The band gap of ZnCd3Te2Se2 (Cm) as a function of strain along [001] under uniaxial stress

The task is to find the strain along [001] under uniaxial stress at which ZnCd3Te2Se2 (Cm) has a band gap of 1.256 eV, to within 0.007 eV. Calculations with GLLB-SC, run in GPAW 26.7.0, are used for this. The crystal structures were relaxed beforehand with r2SCAN. The admissible settings are -3, -2, -1 and 0 %, and no values between them are computed.

The search starts at 0 %. The result there is 1.110 eV.
An extreme setting was used first, and the value it produced is below the target. Because no setting lies further out, the search proceeds inward to -1 %, which gives 1.159 eV.
A linear estimate gives about -3.0 %. The next run uses the nearest available setting, -3 %, and yields 1.252 eV.
The result lies within the tolerance of the target value, and the search stops after three runs.